Calculations with PBEsol in Quantum ESPRESSO are used to find the biaxial strain in the (0001) plane that gives Al2GaN3 (P3m1) an elastic constant C13 of 108 GPa, with a tolerance of 1 GPa. Runs are available at -3, -2, -1 and 0 % and at no intermediate or further settings.

A first run at 0 % results in 85 GPa. With the first run at the edge of the range giving too low a value, the search could only move in one direction. -2 % was therefore used next and gave 100 GPa. A linear estimate based on the last two runs gives -3.1 %. This is rounded to the nearest available setting, -3 %, which gives 108 GPa. This is within the tolerance, so the search ends after three runs.